Calculations with HSE06 in the unnamed code serve to determine the shear strain between [110] and [001] at which NiSi2 (fluorite) reaches a Fermi velocity of 7.24 ×10⁵ m/s, within 0.02 ×10⁵ m/s. The accessible settings are limited to 0, +2.25, +4.5 and +6.75 %, and no intermediate values can be run.

A first run at 0 % yields 7.63 ×10⁵ m/s. With the first run at the end of the available range and its result too high, all remaining candidates lie on one side. +4.5 % is tried next and gives 7.33 ×10⁵ m/s. Using a straight line through the last two runs, the estimate is about +5.8 %. The nearest setting, +6.75 %, yields 7.25 ×10⁵ m/s. This meets the target of 7.24 ×10⁵ m/s within the tolerance, and no further runs are needed after three runs.